Which of these 10 crystals of space group Cm that contain nitrogen has a band gap of 2.082 eV, within 0.070 eV? To find out, I calculate the band gap for one candidate at a time with mBJ in VASP. These values were computed on structures that had already been relaxed with r2SCAN. Here are the candidates with their mean atomic masses, which are known in advance:

\begin{tabular}{lr}
\hline
candidate & mean atomic mass (u) \\
\hline
TiGeN2O & 32.90 \\
YSc4GaN6 & 35.21 \\
YScInN3 & 48.45 \\
YScAl4N6 & 27.15 \\
AlGaIn4N6 & 53.34 \\
Y3Sc2In3N8 & 50.82 \\
Al3InN4 & 31.47 \\
Y2AlIn3N6 & 52.77 \\
ScAlIn2N4 & 44.70 \\
AlGa6InN8 & 42.01 \\
\hline
\end{tabular}

For crystals of space group Cm that contain nitrogen, earlier results suggest that the mean atomic mass and the band gap mostly move in opposite directions: a higher mean atomic mass tends to mean a smaller band gap. I chose the candidates with this in mind.

The first calculation, for Al3InN4, gave 3.215 eV. Since the result is above the target, I moved to a higher mean atomic mass and took ScAlIn2N4 (44.70 u), which gave 2.562 eV. The value is too high, so the next choice was Y3Sc2In3N8, whose mean atomic mass is higher at 50.82 u. It came out at 2.080 eV. Since that is close enough to 2.082 eV, this crystal is the one the search was meant to find, and the search ends after three runs.